Choice of pressure for a target density of Pt2Ge (P6_3/mmc)

For Pt2Ge (P6_3/mmc), the pressure giving a density of 17.27 g/cm³ (within 0.03 g/cm³) is determined by PBEsol calculations in VASP. The available settings are limited to 0, 1.5, 3, 4.5 and 6 GPa.

The run at 4.5 GPa comes first and gives 17.14 g/cm³. The current value is too low, and pressure raises the density. The search therefore moves to 6 GPa, which yields 17.27 g/cm³. With the target of 17.27 g/cm³ met within tolerance, no further run is needed. The search took two runs.